At which biaxial strain in the (001) plane does the in-plane stress of CdO (rock salt) reach −2.17 GPa, within 0.40 GPa? I answer this question with HSE06 calculations in the unnamed plane-wave code. For this question, I am limited to -2, -1, +1 and +2 %.

I begin at −2 %, which gives −4.71 GPa.

My result is too low at this point. Since more stretching needs more tensile stress, the next setting should be −1 %. It gives −2.17 GPa.

That is close enough to the target of −2.17 GPa, and I stop after two runs.